Selecting among crystals that contain zirconium by maximum zone-centre phonon frequency without LO shift

We look among 12 crystals that contain zirconium for one with a maximum zone-centre phonon frequency without LO shift of 216.6 cm⁻¹, to within 20.0 cm⁻¹. Each candidate is calculated separately with MACE-MPA-0 in MACE.

The candidates and their known mean atomic mass are listed below.

```
candidate           mean atomic mass (u)
ZrTa2NbSi8 (Amm2)                   64.2
SrZr3O6 (R32)                       45.7
Y2ZrO5 (Pnma)                       43.6
ZrMo2N3 (P-3m1)                     54.2
ZrHfSn2O8 (P-4m2)                   52.9
Sr2Zr2TeSe5 (Amm2)                  88.0
Zr2HfTiN2 (Amm2)                    72.8
La2ZrS2N2 (P-6m2)                   65.9
ZrNbPb2O6 (Fm-3m)                   69.5
ZrHf3Se8 (Immm)                    104.9
La2MgZrO6 (P2_1/c)                  48.9
Zr2Hf3CN4 (R3m)                     78.6
```

We rely on a trend seen earlier for crystals that contain zirconium: where the mean atomic mass is higher, the maximum zone-centre phonon frequency without LO shift is mostly lower. This helps decide which candidate comes next.

First up is Zr2HfTiN2, with a calculated maximum zone-centre phonon frequency without LO shift of 501.0 cm⁻¹.

That is above the target, so the next candidate should have a higher mean atomic mass: Sr2Zr2TeSe5, whose mean atomic mass is 88.0 u. It gives 230.1 cm⁻¹.

This is close enough to the target, and the search among the candidates ends here after two runs.